Finding the share of S replaced by Te that gives LaS (rock salt) a desired density of states near the Fermi level

At which share of S replaced by Te does the density of states near the Fermi level of LaS (rock salt) come to 0.62 states/eV per atom, within 0.01 states/eV per atom? We settle this by calculations with PBEsol in FLEUR MaX-R8.1. Calculations are available only at the following settings: 0, 25, 50, 75 and 100 %.

At 75 %, the first run gives 0.64 states/eV per atom.

The value is above the target, but a single run does not show the direction, so we try 50 % next and obtain 0.62 states/eV per atom.

This is close enough to 0.62 states/eV per atom to end the search, which took two runs in total.